Calculations with MACE-MPA-0 in MACE 0.3.16 are made, one candidate after another, to find which of 9 crystals with the spinel structure reaches a lattice parameter a of 8.5906 Å within 0.1000 Å.

The following table gives the mean atomic mass of every candidate, which is available beforehand:

```
candidate  mean atomic mass (u)
Al2GeO4                      27
MgIn2S4                      55
Ni2SiO4                      30
Al2CdSe4                     69
V2HgS4                       62
Al2CdS4                      42
CaY2Se4                      76
In2CdO4                      58
Cr2FeO4                      32
```

Within crystals with the spinel structure, earlier calculations show that a larger lattice parameter a mostly accompanies a higher mean atomic mass. Candidates are chosen with this in mind.

For Al2CdS4, the first candidate, the calculation yields 10.3573 Å.

As the result exceeds the target, the next candidate should have a lower mean atomic mass. Al2GeO4, with 27 u, gives 8.5607 Å.

This value agrees with the target of 8.5906 Å within the tolerance, so this crystal is the one sought.